This search looked among 10 crystals of space group R3 that contain sulfur for one with a longitudinal speed of sound of 5.975 km/s, within 0.200 km/s. Candidates were calculated one after another using PET-OMat-S in UPET. Before the search, the volume per atom of each candidate was already known from earlier calculations:

```
candidate	volume per atom (Å³)
Fe4TeS7	14.1
Y3Au3SeS5	25.2
Y3Au3Se5S	27.4
Ga3InS6	19.8
Mg2ZrVS6	20.0
Mg2ZrHfS6	21.2
Mn3SO6	10.5
Pd4Se7S	20.3
Ni3SO6	9.4
Al2GaInS6	19.0
```

In earlier results for crystals of space group R3 that contain sulfur, those with a larger volume per atom mostly had a lower longitudinal speed of sound, and this trend guided the search.

Ni3SO6 was taken as the first candidate. Its longitudinal speed of sound was 7.024 km/s. This was too high, so a crystal with a larger volume per atom came next: Mn3SO6, with a volume per atom of 10.5 Å³. It gave 6.720 km/s. A linear estimate from the last two results placed the target near a volume per atom of 13.2 Å³. The closest remaining candidate was Fe4TeS7, at 14.1 Å³, which gave 7.378 km/s. Against expectation from the volume per atom, the result for Fe4TeS7 moved away from the target. The search continued with other candidates. Being too high, this pointed to a crystal with a larger volume per atom. The choice was Al2GaInS6, with 19.0 Å³, and it gave 5.944 km/s. With this, the crystal matching 5.975 km/s had been found, after four runs.